This search looks for the share of In replaced by Al that brings the transverse speed of sound of GaIn3P4 (Pm) to 4.16 km/s, with a tolerance of 0.07 km/s, using PET-MAD-S 1.6 calculations run in UPET. We were able to run the calculations at 0, 33.3, 66.7 and 100 %, and at no other settings.

We begin at 66.7 %, which yields 3.49 km/s.
The value is below the target. Since one run alone does not indicate the direction, we try 33.3 %, which gives 3.08 km/s.
The result went in the wrong direction, so we try 100 % on the opposite side, which yields 4.18 km/s.
Since this matches the target of 4.16 km/s within the tolerance, no further runs are needed.